To locate the biaxial strain in the (001) plane that brings the density of PdBi2 (I4/mmm) to 12.05 g/cm³ (tolerance 0.02 g/cm³), we carried out a series of LDA calculations with SIESTA. Calculations are available only at the following settings: -2.4, -1.2, 0, +1.2 and +2.4 %.

We began at 0 %, which yields 12.15 g/cm³. It is known that stretching a crystal usually lowers its density. As the value so far was too high, the search moved to +2.4 %, where the result was 11.93 g/cm³. From a linear estimate based on the last two runs, the target should be reached near +1.1 %. The run at +1.2 %, the nearest available setting, gives 12.04 g/cm³. The result is within the tolerance, so no further runs were required.

For reference, all calculations are collected below in the sequence in which they were carried out.

| strain (%) | density (g/cm³) |
|---|---|
| 0 | 12.15 |
| 2.4 | 11.93 |
| 1.2 | 12.04 |